## Searching among crystals that contain aluminium for a chosen density

The search covers 9 crystals that contain aluminium, with the goal of a density of 4.124 g/cm³ within 0.100 g/cm³. One candidate at a time is calculated with MACE-MPA-0, run in MACE.

The table below gives the known mean atomic mass of every candidate.

```
candidate	structure	mean atomic mass (u)
La2LuAlO6	P4/mmm	58
MgSc2Al2CdO8	Pm	29
ScAlGa2In4O12	P1	43
Ti3Al4Mo3	Amm2	54
Al2Co3Ni2Cu3	Pm	54
TiAl10W	P312	42
AlIn2TlSbAs3	Cm	101
LuScAl2O6	P3m1	37
Al2In6Sb5As3	C2	99
```

Among crystals that contain aluminium, a higher mean atomic mass has mostly gone together with a higher density in earlier results, and the search uses this as a guide.

1. For Al2Co3Ni2Cu3, the first candidate, the result is 7.516 g/cm³.
2. The result lies above the target, so the next choice is MgSc2Al2CdO8, with a lower mean atomic mass of 29 u. This gives 4.173 g/cm³.

The result falls within the tolerance, so this crystal is the one sought, found after two runs.